Which biaxial strain in the (0001) plane gives Bi5AsTe3Se3 (P3m1) the volume per atom we want?

Using PBE+D3(BJ) in GPAW 26.7.0, we search for the biaxial strain in the (0001) plane at which the volume per atom of Bi5AsTe3Se3 (P3m1) equals 29.95 Å³ within 0.04 Å³. Keep in mind that runs exist for 0, +1, +2 and +3 % only.

The first run, at 0 %, gives 29.70 Å³. At this point the result is too low, and stretching a crystal usually gives it more volume. The search therefore continues with +1 %, which yields 29.96 Å³.

That is close enough to the target of 29.95 Å³, and we stop after two runs. For exactly 29.95 Å³, interpolating between the runs gives a setting of about +0.96 %.